Aim: to find the biaxial strain in the (001) plane at which the effective hole mass of Ge4TeSe2S (Pm) reaches 0.85 mₑ, within 0.02 mₑ. Method: rev-vdW-DF2 calculations in VASP 6.6.1. Only the settings -1, 0, +1 and +2 % are available for the calculations.

Run 1, at 0 %, gives 0.54 mₑ.

The result lies below the target. A single run cannot indicate the direction of change, so a second is made at +1 %, returning 0.66 mₑ.

Estimate (straight line through the last two runs): about +2.6 %. Next run at +2 %, nearest available. Result: 0.86 mₑ.

The result agrees with the target of 0.85 mₑ to within the tolerance, so the search is complete after three runs.